## Finding the pressure that gives ZrHfO4 (Cmmm) a target band gap

At what pressure does the band gap of ZrHfO4 (Cmmm) come to 5.77 eV, within 0.01 eV? To find out, we ran HSE06@PBE calculations in GPAW 26.7.0 at several settings. The geometries were taken from an earlier relaxation with PBEsol. Because runs can only be done at 0, 4, 8 and 12 GPa, the question has to be settled at one of these settings.

The first run, at 0 GPa, gives 5.64 eV. The first run used the setting at the very end of the range, and its result came out too low. That leaves only the settings on one side of it, so the next run used 8 GPa, which gave 5.77 eV. With that, the result sits within the tolerance of the target, and the search closes after two runs.